Task: find the strain along [100] under uniaxial stress at which the minimum direct gap of CdZnS2 (P-4m2) reaches 1.27 eV, within 0.01 eV. Calculations with PBE in CP2K 2026.2 answer this. At -4.5, -3, -1.5 and 0 % a run is possible, and at no other setting.

Run one: 0 %, giving 1.31 eV.

Already at an end of the range, the first run gave a value that is too high. That leaves settings on one side only. Next is −3 %, which gives 1.22 eV.

A straight line through the last two runs reaches the target near −1.3 %. The nearest available setting is −1.5 %, which gives 1.27 eV.

This lies within the tolerance. Done in three runs.